Among 9 crystals that contain barium, a crystal is sought whose minimum direct gap equals 3.52 eV, within 0.09 eV. Each candidate is calculated in turn with optB88-vdW in CP2K 2026.2. For the relaxation of the structures, which was done first, PBEsol was used. The mean atomic mass is already known for every candidate and is listed below.

| candidate | structure | mean atomic mass (u) |
|---|---|---|
| Ba2ZnWO6 | Fm-3m | 62 |
| BaH2 | Pnma | 46 |
| Ba10Br4N5Cl | R-3m | 90 |
| BaHfS3 | cubic perovskite | 82 |
| Ba2ZrTiO6 | Fm-3m | 51 |
| BaClF | P4/nmm | 64 |
| BaMg2As2 | P-3m1 | 67 |
| Ba3ZrTi2O9 | P4mm | 50 |
| BaHfS3 | I4/mcm | 82 |

Previous results show a trend within crystals that contain barium: a higher mean atomic mass mostly goes with a smaller minimum direct gap. The search uses this to choose.

For the first candidate, Ba2ZnWO6, the minimum direct gap comes out as 3.23 eV. Since the result falls short of the target, the next candidate is Ba2ZrTiO6, with a lower mean atomic mass of 51 u. Its result is 2.34 eV. For Ba2ZrTiO6, the result departs from the target instead of approaching it, so the mean atomic mass alone does not decide the outcome. The search goes on. A lower mean atomic mass is needed after this low result, and BaH2, at 46 u, is calculated next, giving 3.49 eV. That crystal meets the target of 3.52 eV, and the search stops here.